Among 15 crystals that contain gallium, which one has a minimum direct gap close to 0.29 eV? We accept anything within 0.05 eV. Each run is an LDA calculation in CP2K 2026.2. The atoms were not relaxed in these runs. That step had been done before, with r2SCAN+D3(BJ).

Each candidate comes with a known mean atomic mass. The table shows these values.

| candidate | mean atomic mass (u) |
|---|---|
| Ga3In3Te4Se2 (Cm) | 101.8 |
| Ga4Se3S (P3m1) | 68.5 |
| Ga2InTeSe2 (Cm) | 90.0 |
| GaTe (C2/m) | 98.7 |
| Ga3InS4 (P3m1) | 56.5 |
| Al2Ga6TeSe7 (P3m1) | 72.0 |
| AlGa2BAs4 (Pmm2) | 59.6 |
| GaInS2 (P6_3mc) | 62.2 |
| Ga2TeSe (P6_3mc) | 86.5 |
| GaB5N6 (P-62m) | 17.3 |
| Ga3InTe4 (P3m1) | 104.3 |
| AlGa2BP4 (Pmm2) | 37.6 |
| Ga4Se3S (Cm) | 68.5 |
| GaSe (P6_3/mmc) | 74.3 |
| GaSe (P6_3mc) | 74.3 |

For crystals that contain gallium, a higher mean atomic mass mostly goes with a smaller minimum direct gap. That is what earlier results show. So it guides which candidate we pick.

We calculate Ga3InS4 first and get 1.06 eV. The result is too high, so the next mean atomic mass should be higher. GaSe (P6_3mc) has 74.3 u. It gives 0.68 eV. Draw a straight line through the last two results. It puts the target at a mean atomic mass of about 92.6 u. Of the crystals left, Ga2InTeSe2 comes nearest, at 90.0 u. It gives 0.31 eV. This is close enough to 0.29 eV. So this crystal is the one we wanted.